Crystals that contain sulfur: looking for a chosen minimum direct gap

I look for a minimum direct gap of 1.536 eV, within 0.050 eV, among 8 crystals that contain sulfur. The calculations are done with PBEsol0 in VASP 6.6.1, one crystal at a time. The crystal structures had been relaxed beforehand with a different method, PBEsol.

The following table gives the mean atomic mass of the candidates, which is known beforehand.

| candidate | structure | mean atomic mass (u) |
|---|---|---|
| ScAgSeS | Cc | 65.96 |
| BaS | rock salt | 84.70 |
| AlAgSeS | Cc | 61.47 |
| RbLiS | P4/nmm | 41.49 |
| Cd2HgSeS2 | P3m1 | 94.75 |
| BeCdSeS | R3m | 58.11 |
| Mg5Te4S | R3m | 66.40 |
| Li8SO3 | P-42m | 11.30 |

For crystals that contain sulfur, I know from earlier results that the minimum direct gap mostly falls as the mean atomic mass rises. Where I need a smaller minimum direct gap, I pick a candidate whose mean atomic mass is higher.

My first choice is BeCdSeS, with a result of 3.575 eV. The result is too high. The next candidate should have a higher mean atomic mass, so I take Cd2HgSeS2, with 94.75 u, and obtain 1.510 eV. That meets the target 1.536 eV within the tolerance, so the search ends with this crystal.